For Rb3Ge3I6Br2Cl (Cm), the aim is a minimum direct gap of 0.362 eV, within 0.004 eV, and the quantity to be varied is the biaxial strain in the (001) plane. The calculations were carried out at the PBE level in CP2K. The calculations start from structures that had been relaxed with PBEsol. Calculations are, however, available only at -1.5, -0.75, 0, +0.75 and +1.5 %, so the answer must be drawn from these settings alone.

The calculation at -0.75 % returns 0.407 eV.

To learn how the value responds, a second calculation is carried out at 0 %, the first having come out too high. It yields 0.381 eV.

A straight line through the last two runs reaches the target at about +0.55 %. The nearest available setting is +0.75 %, which gives 0.361 eV.

As this is within the tolerance of the target, the search is complete, having required three runs in all.